# How share of Zr replaced by Pb controls the distance to the site's neighbours of ZrHfCN (R3m)

At what share of Zr replaced by Pb does the distance to the site's neighbours of ZrHfCN (R3m) reach 2.3065 Å, within 0.0080 Å? Calculations with PBEsol in the unnamed plane-wave code answer this. For this search, the available settings are 0, 6.25, 12.5 and 25 %. Values in between cannot be calculated.

The first run, at 25 %, gives 2.4634 Å. At the end of the range, the first run gave a value that is too high. That leaves settings on one side only. Next is 6.25 %, which gives 2.4396 Å. Closer, but not there. A run further on, at 0 %, gives 2.3068 Å. Close enough. The target of 2.3065 Å is reached, and the search ends after three runs.